The biaxial strain in the (001) plane at which the density of AlGaNi6 (P4/mmm) reaches 8.646 g/cm³, within 0.010 g/cm³, is determined from PBEsol calculations performed with VASP 6.6.1. Calculations were restricted to -2, -1, 0, +1 and +2 %.

An initial run at +1 % yields 8.458 g/cm³. The value obtained so far was too low. Since stretching a crystal usually lowers its density, the search was moved to −1 %, where 8.579 g/cm³ was obtained. From a straight line through the two most recent results, the target is expected at about −2.1 %. At −2 %, the nearest available setting, 8.649 g/cm³ is obtained. The result falls within the tolerance, and the search was terminated at this point.

The runs are summarized below in chronological order.

| strain (%) | density (g/cm³) |
|---|---|
| 1 | 8.458 |
| −1 | 8.579 |
| −2 | 8.649 |